The task is to find the strain along [010] under uniaxial stress at which ZrTaGe2 (Pmm2) has a density of states near the Fermi level of 0.568 states/eV per atom, within 0.005 states/eV per atom. Calculations with PBEsol, run in GPAW, provide the answer. The available runs cover -2.4, -1.6, -0.8 and 0 % and nothing in between.

A first run at 0 % returns 0.475 states/eV per atom. With the first run at an extreme setting already falling short, the search can move in one direction only. It continues with −1.6 % and obtains 0.524 states/eV per atom. A linear estimate based on the last two runs lands at about −3.04 %, so the next run uses −2.4 %, the nearest available setting. It gives 0.568 states/eV per atom. This result falls inside the tolerance, and the search stops here.

The table below lists every run described above, in the order in which it was made.

| strain (%) | DOS within 0.2 eV of the Fermi level (states/eV per atom) |
|---|---|
| 0 | 0.475 |
| −1.6 | 0.524 |
| −2.4 | 0.568 |